## Picking a crystal with a given minimum direct gap from crystals of three elements

Using HSE12 in VASP, we calculate the minimum direct gap of 11 crystals of three elements one by one until one comes within 0.2 eV of 3.6 eV. These calculations start from structures that had already been relaxed with HSE06.

We already have the mean atomic mass for each candidate, so we list it here:

\begin{tabular}{lr}
\hline
candidate & mean atomic mass (u) \\
\hline
Ge2Bi2S5 (Cm) & 80.39 \\
Al2BAs3 (Imm2) & 48.26 \\
Ga2TeSe2 (P1) & 85.00 \\
AgInTe2 (I-42d) & 119.47 \\
SrCu2O2 (I4\_1/amd) & 49.34 \\
GaHO2 (Pnma) & 25.68 \\
Ge2Bi2Se5 (Cm) & 106.45 \\
CsIBr2 (R-3m) & 104.90 \\
BaMgF4 (Cmc2\_1) & 39.60 \\
Al2TeSe2 (P1) & 67.90 \\
AuSbTe (C2/c) & 148.78 \\
\hline
\end{tabular}

The choice is guided by a trend seen in earlier results for crystals of three elements: the ones with a higher mean atomic mass mostly have a smaller minimum direct gap.

We start with Al2TeSe2, which gives 3.3 eV. The result is below the target, so we move to a lower mean atomic mass and try SrCu2O2, at 49.34 u. It gives 3.7 eV. This is close enough to the target of 3.6 eV, so the search ends with this crystal after two runs.